The question was which of 13 crystals of the WC type that contain copper had a density of 6.88 g/cm³, within 0.40 g/cm³. The density was calculated with PBEsol in GPAW 26.7.0, one candidate at a time.

The values of the mean atomic mass, known in advance for each candidate, are collected below.

```
candidate,mean atomic mass (u)
CuPt,129.3
CuRh,83.2
NbCu,78.2
TaCu,122.2
HfCu,121.0
TiCu,55.7
CuIr,127.9
CuRu,82.3
NiCu,61.1
InCu,89.2
ZrCu,77.4
AlCu,45.3
CoCu,61.2
```

For crystals of the WC type that contain copper, earlier work had found that the density tended to be higher when the mean atomic mass was higher. This served as a guide in choosing candidates.

The first crystal calculated was NbCu. Its density came out at 8.76 g/cm³.

Too high a value led to CoCu, whose mean atomic mass of 61.2 u was lower. The calculation gave 9.24 g/cm³.

For CoCu, the value moved away from the target rather than toward it. This showed that the mean atomic mass did not decide everything, and the search was continued. Since the result was too high, the search moved to TiCu, a crystal with a lower mean atomic mass of 55.7 u. Its value was 6.69 g/cm³.

It was thus the crystal that had been looked for, with a result matching the target of 6.88 g/cm³.